# Search among crystals of three elements for a target effective electron mass

Among 13 crystals of three elements, the search looks for an effective electron mass of 0.301 mₑ, allowing 0.030 mₑ. Each candidate is calculated separately with HISS in the unnamed plane-wave code. Earlier calculations give the band gap of each candidate:

```
candidate  structure  band gap (eV)
B4AsP3            Cm            2.0
MgHg4Se5       I-4m2            0.7
Y2C3N6          C2/m            4.1
Zn2SeO         P-4m2            2.1
Lu2NiO4       I4/mmm            3.7
Cd2SeO         P-4m2            1.3
SiPb2O4       I4/mmm            2.6
ZnCd3Te4        P3m1            2.0
YCuTe2         I-42d            2.4
InCuO2          R-3m            2.7
ScCuTe2        I-42d            2.2
MgZnS2          P3m1            4.2
GdGaO3          C2/m            5.7
```

Previous results on crystals of three elements indicate that the effective electron mass is mostly larger when the band gap is larger. This trend directs the search. For Y2C3N6, the first candidate, the effective electron mass is 0.788 mₑ. Since the value is above the target, the search moves to a smaller band gap. B4AsP3, at 2.0 eV, yields 0.319 mₑ. B4AsP3 meets the target of 0.301 mₑ with 0.319 mₑ, after two runs.